## Which of the crystals that contain bismuth has the formation energy I was after

Which of 12 crystals that contain bismuth has a formation energy of -1.21 eV/atom, within 0.10 eV/atom? I worked through them one at a time with PBEsol calculations in GPAW.

The table below gives the known mean atomic mass of each candidate.

```
candidate	structure	mean atomic mass (u)
Sr2TaBiO6	Amm2	66.1
Pt2BiP3	P2_1	115.3
AgBiTeSe	R3m	130.9
PtBi2	Pa-3	204.3
ZnHg5BiAsP2	Amm2	141.4
BaSrBiCl	P4/mmm	117.3
CuAgPdBi	P3m1	121.7
Ba2TaBiO6	C2/m	76.1
CuBiSe2	P3m1	107.6
LuBi2	Cmce	197.6
GeSnBi2Te5	P1	138.6
CsKAgBiI2Br4	I-4m2	106.2
```

I chose the next candidate using a trend from earlier results: for crystals that contain bismuth, a higher mean atomic mass mostly means a higher formation energy.

First I calculated Ba2TaBiO6 and got -2.59 eV/atom. To bring the value up, AgBiTeSe is chosen for its higher mean atomic mass (130.9 u). Result: -0.07 eV/atom. A linear estimate from the last two results gives a mean atomic mass of roughly 106.1 u, so I went with CsKAgBiI2Br4 (106.2 u), the closest left, and got -1.14 eV/atom. This is the one, and the search ends here.